NbN (WC type): transverse strain controlled by strain along [11-20] under uniaxial stress

Target: a transverse strain of 0.20 % ± 0.04 % for NbN (WC type). Setting varied: strain along [11-20] under uniaxial stress. Method: PBE, run in CP2K 2026.2. Runs are possible only at the following settings: -2, -1, +1 and +2 %.

Starting at −2 %, the result is 0.44 %.

+1 % is chosen next, because the value is too high and a crystal that is stretched in one direction usually shrinks across it. It gives −0.22 %.

The last two runs give a linear estimate of about −0.9 %. At −1 %, the nearest available setting, the result is 0.22 %.

This lies within the tolerance of the target, so no further run is needed. Total: three runs.